### Minimum direct gap of AlB3N4 (P-43m) as a function of strain along [111] under uniaxial stress

The target is a minimum direct gap of 3.55 eV ± 0.01 eV for AlB3N4 (P-43m). The required strain along [111] under uniaxial stress is found from PBE runs in Quantum ESPRESSO. Calculations are available only at 0, +1.5, +3 and +4.5 %.

We begin at 0 % and obtain 3.60 eV. The opening run at an extreme setting came out too high, which leaves settings on one side only. At +3 %, the value is 3.49 eV. A straight line through the last two runs reaches the target at about +1.4 %. The nearest available setting, +1.5 %, gives 3.55 eV. With this result within tolerance, the search for 3.55 eV ends.